We want the share of Pt replaced by Au at which the entropy at 298 K of Pt (fcc) comes to 41.4 J/(K·mol of atoms), give or take 0.4 J/(K·mol of atoms), and we are finding it with PET-OMAD-S in UPET. For now, the set of settings we can run is limited to 0, 25, 50, 75 and 100 %.

We started at 0 % and got 40.3 J/(K·mol of atoms).

A value that is too low from the very end of the range narrows things down to one side. Our next run therefore used 50 %, and it returned 42.8 J/(K·mol of atoms).

A linear estimate from the last two runs points to about 22 %. The nearest available setting is 25 %, and it gives 41.3 J/(K·mol of atoms).

That is within the tolerance, so the search ends here after three runs.